Calculations with mBJ in VASP 6.6.1 are used to find, among 10 crystals that contain germanium, a crystal with an effective hole mass of 1.157 mₑ, within 0.100 mₑ. The candidates are treated one at a time. The calculations were performed on crystal structures that had first been relaxed with HSE06. The band gap of each candidate is known from earlier calculations and is listed in the following table.

```
candidate,band gap (eV)
Mg3BeGe4P8 (C2),1.83
Ge3PbTe4 (R3m),0.82
GeO2 (P4_12_12),6.34
Zr2SiGeO8 (I-4m2),5.73
Li8GeSnO8 (Amm2),5.28
GeTe2 (P4_12_12),0.86
GeSe2 (P4_12_12),1.78
GePb3Te4 (R3m),1.08
GeS2 (P4_12_12),2.77
Ga2GeS (I-42d),1.55
```

In selecting candidates, use is made of the observation, based on earlier results for crystals that contain germanium, that a larger band gap is mostly associated with a larger effective hole mass.

1. The calculation for Li8GeSnO8, taken first, gives 1.984 mₑ.
2. To lower the result, a candidate with a smaller band gap is selected, namely GeS2 (2.77 eV). It yields 1.148 mₑ.

The result matches the target of 1.157 mₑ within the tolerance, so this crystal is identified as the one sought.